We want to know at what share of Pd replaced by Pt the volume per atom of Ni4Pd (R-3m) comes to 12.078 Å³, give or take 0.010 Å³. To find out, we run MACE-MPA-0 in MACE. Runs can only be done at the following settings: 0, 33.3, 66.7 and 100 %.

The first setting is 100 %, which gives 12.184 Å³. The first run used the setting at one end of the range, and its result was already too high. That leaves only the settings on one side, so the next run uses 33.3 %, which gives 12.041 Å³.

With the target between the results at 33.3 % and 100 %, the next setting is 66.7 %, which gives 12.106 Å³. Here the search runs out of settings. 12.078 Å³ lies between what 33.3 % and 66.7 % give, but both results are outside the tolerance. The nearer one comes from 66.7 %, with 12.106 Å³. A straight line between the two results suggests about 52 % as the setting that would reach the target.